# Screening of crystals of space group P-3m1 that contain nitrogen for a target density

We searched 13 crystals of space group P-3m1 that contain nitrogen for a crystal whose density equals 2.2 g/cm³ to within 0.4 g/cm³, calculating one candidate at a time with rev-vdW-DF2 in VASP 6.6.1.

For all candidates, the mean atomic mass had been determined previously. The values are listed below.

```
candidate  mean atomic mass (u)
ZrMoN2                       54
Al2PN                        25
In2PN                        69
TiMoN2                       43
TiN2O6F2                     19
AlBN2                        16
WMoN2                        77
HfMoN2                       76
AlB2N3                       15
Ga2PN                        46
ScBN2                        21
FeBN2                        24
B2SbN3                       31
```

Earlier results for crystals of space group P-3m1 that contain nitrogen showed that those with a higher mean atomic mass mostly had a higher density. This guided the choice of candidates.

1. Starting with WMoN2, we obtained 12.7 g/cm³.
2. The value was above the target. A crystal with a lower mean atomic mass, AlB2N3 at 15 u, was calculated next and yielded 2.3 g/cm³.

With this result, the crystal that was looked for had been found.